### Finding the strain along [001] under uniaxial stress that gives Zn5TeSe2S2 (I-4m2) the wanted minimum direct gap

The question here is at which strain along [001] under uniaxial stress the minimum direct gap of Zn5TeSe2S2 (I-4m2) reaches 2.60 eV, within 0.01 eV. We answer it with PBEsol0 calculations in VASP. All geometries were relaxed with PBEsol beforehand. Only a fixed set of settings is available for runs, namely 0, +1, +2 and +3 %.

Our first run is at 0 %, with a result of 2.75 eV. The first run already used the setting at one end of the range, and the result came out too high. That leaves only the settings on one side, so the next run uses +1 %, which gives 2.70 eV.

Drawing a straight line through the last two results puts the target near +3.0 %. We run the closest setting, +3 %, and get 2.60 eV. The target of 2.60 eV is met within the tolerance, and the search ends here.